### Zr2VRu3Si3 (Amm2): finding the biaxial strain in the (001) plane that gives a chosen density

At what biaxial strain in the (001) plane does the density of Zr2VRu3Si3 (Amm2) reach 7.677 g/cm³, within 0.020 g/cm³? Calculations with PBE in Quantum ESPRESSO answer this question. The settings open to calculation are -2.4, -1.2, 0, +1.2 and +2.4 %.

We begin at 0 %. The result is 7.513 g/cm³. The current value is too low. Since stretching a crystal usually lowers its density, the setting should move accordingly. The next run uses −2.4 %. Its value is 7.732 g/cm³. Since the target falls between the values at −2.4 % and 0 %, we try −1.2 %. The result is 7.624 g/cm³. The search ends without a setting that meets the tolerance. The target of 7.677 g/cm³ is bracketed by the results for −2.4 % and −1.2 %, which are neighbours. Of these, −1.2 % comes closest, with 7.624 g/cm³. Between the two results, a straight line meets the target near −1.8 %.